To find out at which biaxial strain in the (001) plane the in-plane stress of WMoSi2Ge2 (Cm) equals 5.5 GPa to within 1.0 GPa, a series of PBEsol calculations was run in SIESTA. Only the settings -2, -1, +1 and +2 % were available for the runs.

Starting at +2 %, the calculation returns 9.1 GPa. Physics gives a clear hint here: more stretching needs more tensile stress. With the value too high, the next setting to try was -1 %, and it produced -5.4 GPa. According to a straight line through the last two points, the target lies at about +1.3 %. The nearest setting that can be used is +1 %, which gives 4.9 GPa. This meets the target of 5.5 GPa within the tolerance, which brought the search to an end.